## Matching a required maximum zone-centre phonon frequency without LO shift within crystals of space group Amm2

Sought: one of 10 crystals of space group Amm2 with a maximum zone-centre phonon frequency without LO shift of 479.16 cm⁻¹, within 10.00 cm⁻¹. Candidates are calculated one at a time with PBEsol in the unnamed code. The mean nearest-neighbour distance of each candidate, known from earlier calculations, is listed below.

```
candidate    mean nearest-neighbour distance (Å)
WMoO6                                     1.7890
Ta2NbCN2                                  2.0901
Ba2HfTiO6                                 2.1180
Ta5V3N8                                   2.1270
Sr2HfTiO6                                 2.0624
ZrGePb2O6                                 1.9857
Si5Ge3                                    2.3745
Li12Ga4SO11                               1.9054
Al4As3P                                   2.4155
Ti3MoCN3                                  2.0793
```

Within crystals of space group Amm2, earlier results show mean nearest-neighbour distance and maximum zone-centre phonon frequency without LO shift mostly moving in opposite directions, a larger mean nearest-neighbour distance with a lower maximum zone-centre phonon frequency without LO shift. This guides the search.

First candidate: Li12Ga4SO11. Its maximum zone-centre phonon frequency without LO shift comes out as 693.46 cm⁻¹. This is too high, so the next candidate has a larger mean nearest-neighbour distance: Ta5V3N8, with 2.1270 Å. It gives 724.32 cm⁻¹. Against the rule of thumb, Ta5V3N8 moved the result away from the target. The mean nearest-neighbour distance does not decide alone. Since the result lies above the target, the next candidate should have a larger mean nearest-neighbour distance. The choice is Al4As3P (2.4155 Å), giving 400.17 cm⁻¹. The last two results, joined by a straight line, suggest a mean nearest-neighbour distance of about 2.3452 Å. The nearest candidate still available is Si5Ge3 at 2.3745 Å. It gives 483.95 cm⁻¹. This is within the tolerance, and the search stops at this crystal after four runs.